### The band gap of crystals of space group P-1 that contain bromine: locating a match

We search among 10 crystals of space group P-1 that contain bromine for one with a band gap of 1.173 eV within 0.100 eV, computing one candidate after the other with PBE+D3(BJ) in VASP 6.6.1.

For each candidate, the mean atomic mass is already known:

```json
[
  {"candidate": "ZrBr2Cl2", "mean atomic mass (u)": 64.39},
  {"candidate": "MgZnBr3Cl", "mean atomic mass (u)": 60.81},
  {"candidate": "CaZn2CdBr8", "mean atomic mass (u)": 76.87},
  {"candidate": "LiAgAu2Br8", "mean atomic mass (u)": 95.67},
  {"candidate": "Cd3Br2Cl4", "mean atomic mass (u)": 70.98},
  {"candidate": "Mg2BrCl3", "mean atomic mass (u)": 39.14},
  {"candidate": "Re3Te2Se2Br", "mean atomic mass (u)": 131.46},
  {"candidate": "TiBr3", "mean atomic mass (u)": 71.89},
  {"candidate": "NbSe2Br2", "mean atomic mass (u)": 82.13},
  {"candidate": "NbSeSBr2", "mean atomic mass (u)": 72.75}
]
```

We let earlier results guide the choice: for crystals of space group P-1 that contain bromine, the band gap is mostly smaller where the mean atomic mass is higher.

A first calculation for Mg2BrCl3 yields 5.088 eV. That is too high, so we take a crystal with a higher mean atomic mass: LiAgAu2Br8, with 95.67 u. It gives 0.319 eV. A linear estimate from the last two results suggests a mean atomic mass of roughly 85.55 u. The closest remaining candidate is NbSe2Br2 (82.13 u), which yields 0.833 eV. A straight line through the last two results places the target at a mean atomic mass of about 73.17 u. Among the remaining candidates, NbSeSBr2 comes nearest, with 72.75 u, and gives 1.224 eV. With this the target 1.173 eV is reached, and this crystal is our answer. The search uses four runs.